We search 12 crystals that contain molybdenum for an elastic constant C11 of 276.40 GPa, within 3.00 GPa. Candidates are calculated one by one with GFN1-xTB in tblite 0.8.0. We already know the mean nearest-neighbour distances from earlier calculations. They are:

| candidate | mean nearest-neighbour distance (Å) |
|---|---|
| TaWMo2S8 (P3m1) | 2.443 |
| NbWMo2S8 (P3m1) | 2.437 |
| NbWMo2S8 (P-6m2) | 2.438 |
| NbMoS4 (R3m) | 2.447 |
| WMoSe4 (P-6m2) | 2.547 |
| LiMo3S6 (P-3m1) | 2.453 |
| W2Mo2SeS7 (P3m1) | 2.442 |
| Ti4MoN3 (P6_3/mmc) | 2.189 |
| NbW2MoS8 (P3m1) | 2.429 |
| TaWMo2S8 (P-6m2) | 2.443 |
| Mo6SbSe8 (R-3) | 2.635 |
| TaMo3S8 (P-6m2) | 2.456 |

Earlier results for crystals that contain molybdenum link the two properties: a larger mean nearest-neighbour distance usually means a lower elastic constant C11. We use this to choose.

1. First comes TaWMo2S8 (P-6m2), with a result of 162.99 GPa.
2. Since the value is too low, the next candidate has a smaller mean nearest-neighbour distance. That is Ti4MoN3, with 2.189 Å. Its result is 274.51 GPa.

This crystal fits. No further candidate is needed.